**Identification of a crystal with a specified volume per atom among crystals that contain fluorine**

Among 9 crystals that contain fluorine, one with a volume per atom of 21.8 Å³, within 0.4 Å³, is sought. The volume per atom is calculated for one candidate at a time at the PBEsol level with Quantum ESPRESSO.

The mean atomic mass of each candidate, known beforehand, is listed below.

```
candidate,structure,mean atomic mass (u)
CsHfTlF6,P3m1,70.0
Rb2SiF6,Fm-3m,34.8
Cd2HgF6,P-3m1,59.9
Cu5Br4F,I4/mmm,65.6
SrMgF4,R-3m,31.3
K2BrF,P4/mmm,44.3
KFeF3,cubic perovskite,30.4
Ca2ZnF6,Immm,28.8
CsPbF3,R3c,79.4
```

Among crystals that contain fluorine, a larger volume per atom has mostly been found together with a higher mean atomic mass in earlier work. The selection is guided accordingly.

Calculation of the first candidate, Cd2HgF6, gives 13.5 Å³. A higher mean atomic mass is sought next because the value is too low, and CsPbF3, with a mean atomic mass of 79.4 u, gives 21.7 Å³. With this value, the target of 21.8 Å³ is reached, and this crystal was taken as the answer after two runs.